We searched among 11 crystals of three elements for one with an effective electron mass of 0.705 mₑ, within 0.030 mₑ, calculating the effective electron mass with PBEsol in GPAW for one candidate at a time. Values of the minimum direct gap for all candidates are available from earlier calculations and are listed below.

| candidate | structure | minimum direct gap (eV) |
|---|---|---|
| Ca2Br3Cl | Pm | 4.482 |
| InBN2 | P3m1 | 0.823 |
| CsCaI3 | Pnma | 3.438 |
| Zn6Te5Se | C2 | 1.132 |
| GeSnN2 | Ima2 | 1.437 |
| K6ZnS4 | P6_3mc | 2.063 |
| CsGeCl3 | R3m | 1.000 |
| In2HgSe4 | I-4 | 0.536 |
| Si3CO8 | C2 | 5.755 |
| NaYF4 | R-3m | 6.813 |
| K3SiF7 | P4/mbm | 6.133 |

Since earlier results for crystals of three elements show that a larger effective electron mass is mostly found where the minimum direct gap is larger, the search was directed accordingly.

1. The search started with CsGeCl3, whose effective electron mass comes out as 0.482 mₑ.
2. As the value lies below the target, the search continued with CsCaI3, which has a larger minimum direct gap of 3.438 eV and gives 0.717 mₑ.

This candidate is accordingly the crystal in question, which brought the search to an end.